### Search among crystals that contain silver for a given minimum optical phonon frequency

Task: among 9 crystals that contain silver, find one with a minimum optical phonon frequency of 98 cm⁻¹, within 2 cm⁻¹. Method: PET-MAD-S 1.6. Program: UPET. One candidate per run. Known values of bulk modulus from earlier calculations are given in the table for each candidate.

| candidate | bulk modulus (GPa) |
|---|---|
| BaTiAg2Se4 (I222) | 36 |
| AgMo3 (P2/m) | 197 |
| KAgI2 (P-3m1) | 22 |
| BaCaAg2Si2 (Pmm2) | 51 |
| Tl2CuAgTe4 (I-4) | 43 |
| InCuAg2 (Pmm2) | 92 |
| Ag2AuPd (Pmm2) | 116 |
| Li4CuAgP2 (R3m) | 64 |
| Cu3Ag3Sn2 (Pmm2) | 96 |

For crystals that contain silver, earlier results link bulk modulus and minimum optical phonon frequency. A higher bulk modulus mostly comes with a higher minimum optical phonon frequency. The choice below follows this.

Start with Tl2CuAgTe4. The run gives 38 cm⁻¹.

The result is too low. Next is a crystal with a higher bulk modulus: AgMo3, with 197 GPa. It gives 99 cm⁻¹.

This crystal is the one sought. The search ends.